The target is a volume per atom of 22.199 Å³ for Ga3As2P (Cc), with an accepted deviation of 0.050 Å³. The required biaxial strain in the (010) plane is found from a series of r2SCAN calculations in VASP. Runs are possible at the following settings only: 0, +0.75, +1.5 and +2.25 %.

At 0 %, a value of 21.852 Å³ is obtained in the first run. The value obtained so far is too low. Since stretching a crystal usually gives it more volume, the next run is made with +0.75 %, which gives 22.099 Å³. The value moved toward the target without reaching it. The setting is therefore advanced further, to +2.25 %, where 22.612 Å³ is obtained. The runs at +0.75 % and +2.25 % lie on either side of the target, so an intermediate setting of +1.5 % is used. This gives 22.352 Å³. A setting within the tolerance is not found. The results for the adjacent settings +0.75 % and +1.5 % lie on either side of the target of 22.199 Å³, each outside the tolerance. Of the two, +0.75 % is closer, at 22.099 Å³. The target is estimated to be reached at about +1.05 % by a straight line between them.